**Finding the pressure at which Cs2TiCl6 (Fm-3m) reaches a target effective electron mass**

To find the pressure at which the effective electron mass of Cs2TiCl6 (Fm-3m) is 2.33 mₑ, within 0.06 mₑ, I ran a series of calculations with r2SCAN in GPAW 26.7.0. I should add that I can only run the calculations at 0, 2, 4 and 6 GPa and at nothing in between.

The first run, at 0 GPa, gave 3.07 mₑ.

Because the run at the end of the range already gave too high a value, the remaining candidates all lay on one side of it. Of those, 4 GPa was next, and it gave 2.20 mₑ.

I then tried 2 GPa, between 0 GPa and 4 GPa, since the target lies between the results at those two settings. The result was 2.50 mₑ.

The search ended without a match. The target of 2.33 mₑ lies between the results for the neighbouring settings 2 GPa and 4 GPa, but neither comes within the tolerance. 4 GPa is the closer one, giving 2.20 mₑ. Interpolating linearly between the two, the target would be reached at about 3.1 GPa.

All of the runs described so far are listed below, from first to last.

| pressure (GPa) | electron mass (mₑ) |
|---|---|
| 0 | 3.07 |
| 4 | 2.20 |
| 2 | 2.50 |